Finding a crystal with a given formation energy among crystals that contain tungsten

Among 10 crystals that contain tungsten, which one has a formation energy close to −2.084 eV/atom? We accept anything within 0.040 eV/atom. Each run is an r2SCAN calculation in the unnamed code. One thing is known in advance: the mean atomic mass. This table gives it for each candidate.

| candidate | structure | mean atomic mass (u) |
|---|---|---|
| TiWSi | P3m1 | 87 |
| TiAl6W | P4/mmm | 49 |
| Ta2WCN2 | P3m1 | 98 |
| W2MoC3 | P-6m2 | 83 |
| WMoSi | R3m | 103 |
| Re2W3 | R-3m | 185 |
| WMo | P2_1/m | 140 |
| WMoSi2Ge2 | P4mm | 80 |
| Li2WSnO6 | P4/m | 41 |
| Al6WMo | P4/mmm | 55 |

For crystals that contain tungsten, a higher mean atomic mass mostly goes with a higher formation energy. That is what earlier results show. So it guides which candidate we pick. We calculate WMoSi first and get 0.254 eV/atom. The value is above the target. Next comes a crystal with a lower mean atomic mass: Li2WSnO6, at 41 u. Its result is −2.077 eV/atom. That result falls inside the tolerance. The search ends here with this crystal, after two runs.